Which biaxial strain in the (11-20) plane brings AlN (wurtzite) to the wanted minimum direct gap

To find the biaxial strain in the (11-20) plane at which the minimum direct gap of AlN (wurtzite) comes to 4.46 eV (within 0.01 eV), I did a series of LDA calculations with GPAW 26.7.0. Runs are possible at -2.25, -1.5, -0.75 and 0 % and at no setting in between.

At 0 %, the first result was 4.41 eV. After the first result came back too low at an end of the range, the search could only go one way. −0.75 % was next in line and returned 4.46 eV. That was close enough, so the search ended after two runs.